This entry seeks a crystal with a Debye temperature of 398.73 K, within 9.00 K, among 12 crystals that contain molybdenum. Each candidate is calculated in turn with SevenNet-l3i5, using SevenNet 0.13.0. For all candidates the mean atomic mass is available in advance:

```
candidate    structure  mean atomic mass (u)
NbMoN             P3m1                    68
TiMoN               C2                    53
ZrTiMo2C4         C2/m                    47
AlMo3             Immm                    79
Nb3AlPtMo3          R3                    99
TiNbMo2           P2/m                    83
ReMoO6          P4/nmm                    47
HfMoN2            C2/m                    76
ZrNb2Co7Mo3        R3m                    75
Ti2WMoSi4         Pmm2                    61
TaNb2Co7Mo3        R3m                    82
NbMo3             P2/m                    95
```

The choice is guided by earlier results for crystals that contain molybdenum, in which a higher mean atomic mass is mostly accompanied by a lower Debye temperature.

Starting with ZrNb2Co7Mo3, one obtains 378.40 K.

With the result below the target, NbMoN follows, having a mean atomic mass of 68 u, which is lower. Its result is 368.80 K.

Contrary to the rule of thumb, NbMoN lies further from the target, which shows that the mean atomic mass is not all that counts. With the result below the target, Ti2WMoSi4 follows, having a mean atomic mass of 61 u, which is lower. Its result is 402.09 K.

With the target of 398.73 K met within the tolerance, the search ends here, after three runs, with this crystal.